Can one of 14 crystals of three elements reach an electronic permittivity of 7.1? A match within 0.3 counts. We test candidates one after another with PBEsol, run in Quantum ESPRESSO. A separate method, PBE, was used earlier to relax the crystal structures. Earlier calculations give the minimum direct gap of each candidate. The table lists them.

```
candidate                  minimum direct gap (eV)
BaZrO3 (cubic perovskite)                      3.3
ScGaN2 (P3m1)                                  2.1
Y2InN3 (P-3m1)                                 1.9
CaZrO3 (cubic perovskite)                      3.6
KBrO3 (R3m)                                    3.8
HfSnO4 (F-43m)                                 3.7
PbZrO3 (cubic perovskite)                      2.4
CaTiO3 (Amm2)                                  2.9
SrZrO3 (cubic perovskite)                      3.6
LiNbO3 (R3m)                                   3.7
HfPtSi (half-Heusler)                          2.1
ZrSiO4 (I-4m2)                                 3.4
Mg3ZnO4 (P-43m)                                2.6
ScGaN2 (Pmmn)                                  1.5
```

Among crystals of three elements, a larger minimum direct gap mostly goes with a lower electronic permittivity, according to earlier results. The search uses this to pick the next candidate.

1. For LiNbO3, the first candidate, the electronic permittivity is 4.8.
2. Too low. BaZrO3 has a smaller minimum direct gap, namely 3.3 eV, so it comes next. It gives 4.9.
3. To bring the value up, we need a smaller minimum direct gap. CaTiO3 has 2.9 eV and gives 5.6.
4. The result is below the target. We turn to a crystal with a smaller minimum direct gap: Mg3ZnO4, at 2.6 eV. Its result is 3.4.
5. The rule of thumb fails for Mg3ZnO4. Its result lies further off. Clearly the minimum direct gap is not the only factor, so the search goes on. To bring the value up, we need a smaller minimum direct gap. Y2InN3 has 1.9 eV and gives 9.3.
6. Too high. PbZrO3 has a larger minimum direct gap, namely 2.4 eV, so it comes next. It gives 7.0.

The result is within the tolerance of the target value. This crystal is the answer.